Which of 9 crystals that contain gallium has a shear modulus of 27.28 GPa, within 3.00 GPa? We calculate the shear modulus one candidate at a time with MACE-MPA-0+D3(BJ) in MACE.

For each candidate, we already know the mean nearest-neighbour distance from previous calculations. The table collects these values.

\begin{tabular}{lr}
\hline
candidate & mean nearest-neighbour distance (Å) \\
\hline
GaIn3As4 (Amm2) & 2.56 \\
GaInS2 (P3m1) & 2.45 \\
GaIn3Te2S2 (P3m1) & 2.63 \\
ScAlGa2N4 (P-42m) & 1.94 \\
Ga3In2As5 (Cm) & 2.50 \\
YAlGa2O6 (R3) & 1.95 \\
Mg2ScGa3O8 (Cm) & 1.95 \\
GaInSe2 (Pmn2\_1) & 2.52 \\
Ga3Te2Se (Cm) & 2.51 \\
\hline
\end{tabular}

Earlier results for crystals that contain gallium suggest a rule of thumb. If the mean nearest-neighbour distance is larger, the shear modulus is mostly lower, and this steers the search.

1. The first candidate is GaIn3As4, and its shear modulus comes out as 21.68 GPa.
2. Too low, so we pick Ga3In2As5, with a smaller mean nearest-neighbour distance of 2.50 Å, and get 25.76 GPa.

So this crystal is the one we look for, found after two runs.